### Finding the strain along [110] under uniaxial stress at which LaAlO3 (cubic perovskite) has a given transverse strain

We want the transverse strain of LaAlO3 (cubic perovskite) to be 0.5 %, within 0.1 %. The question is which strain along [110] under uniaxial stress gives this. Calculations with PBEsol in VASP 6.6.1 answer it. The runs can be done at -2, -1, +1 and +2 %. No other settings are possible.

The first setting is +2 %. The value there is -0.4 %. The value so far is too low. We know that a crystal that is stretched in one direction usually shrinks across it. So the next setting is -1 %, on the side this points to. It gives 0.2 %. Fit a straight line to the last two points. The target falls at about -2.5 %. So the next run is at -2 %. It gives 0.5 %. This meets the target of 0.5 % within the tolerance. The search took three runs.

The table below lists all runs described above, in the order in which they were made.

\begin{tabular}{lr}
\hline
strain (\%) & transverse strain (\%) \\
\hline
2 & -0.4 \\
-1 & 0.2 \\
-2 & 0.5 \\
\hline
\end{tabular}